The task is to find the strain along [0001] under uniaxial stress giving AlGa3P4 (P3m1) a volume per atom of 20.331 Å³, to within 0.020 Å³. Runs are done with LDA in GPAW. Only the settings -2, -1, 0, +1 and +2 % are available for runs.

At 0 %, the first run gives 20.074 Å³. So far the result is too low, and stretching a crystal usually gives it more volume. The search therefore moves to +1 %, giving 20.197 Å³. A linear estimate from the last two runs puts the target near +2.1 %. We run at +2 %, the closest available setting, and get 20.324 Å³. This is within tolerance of the target, so the search ends.

Each run from this report appears below in the sequence in which it was made.

| strain (%) | volume per atom (Å³) |
|---|---|
| 0 | 20.074 |
| 1 | 20.197 |
| 2 | 20.324 |